Search among crystals that contain silicon for a specified transverse speed of sound

A transverse speed of sound of 3.978 km/s, to within 0.100 km/s, is sought among 14 crystals that contain silicon. One candidate at a time is calculated with SevenNet-0 in SevenNet 0.13.0. The mean nearest-neighbour distance of each candidate is known from earlier calculations and is listed in the following table.

| candidate | structure | mean nearest-neighbour distance (Å) |
|---|---|---|
| SiGeSn2O8 | P2 | 1.8676 |
| NbSiC2 | P3m1 | 1.9536 |
| MgIn2Cd2SiO8 | Cm | 1.9770 |
| NbWSi2 | Pmc2_1 | 2.5608 |
| NiPtSi | I-4m2 | 2.4029 |
| SiGeSnO6 | Cc | 1.7333 |
| CoNiRuSi6 | I4mm | 2.3511 |
| TaSiC2 | P6_3mc | 1.9337 |
| TiSiN2O | Cm | 1.7330 |
| SiGeSn2O8 | Pm | 1.9181 |
| Hf2TaNi2Si3 | Cm | 2.4275 |
| LiCoIrSi | R-3m | 2.4096 |
| Si7Sn | P-4m2 | 2.3918 |
| CuAgSi4As6 | Cm | 2.4144 |

In earlier results for crystals that contain silicon, the mean nearest-neighbour distance and the transverse speed of sound mostly change in opposite directions: a larger mean nearest-neighbour distance is accompanied by a lower transverse speed of sound. The choice of candidates follows this trend.

The first candidate is Hf2TaNi2Si3, and its transverse speed of sound comes out as 2.172 km/s.

The value falls short of the target. Next, SiGeSn2O8 (P2) is chosen for its smaller mean nearest-neighbour distance (1.8676 Å), and 3.963 km/s is obtained.

The target is reached with SiGeSn2O8 (P2), for which 3.963 km/s is obtained, after two runs in total.